We look for the strain along [110] under uniaxial stress that gives SiO2 (rutile) a lattice thermal conductivity at 300 K of 91.1 W/(m K), within 1.0 W/(m K), using PBEsol calculations in Quantum ESPRESSO 7.5. For this exercise, the available settings are limited to -2, -1, 0, +1 and +2 %.

We start at +1 % and obtain 71.7 W/(m K). With the result below the target and only one run done, the direction is unclear. A run at 0 % gives 79.2 W/(m K). Drawing a straight line through the last two results gives an estimate of about −1.6 %. We run at −2 %, the nearest available setting, and get 91.4 W/(m K). At −2 %, with 91.4 W/(m K), the target of 91.1 W/(m K) is met. The search took three runs.

In the table that follows, the runs described above are given in the same order as they were run.

| strain (%) | lattice thermal conductivity at 300 K (W/(m K)) |
|---|---|
| 1 | 71.7 |
| 0 | 79.2 |
| −2 | 91.4 |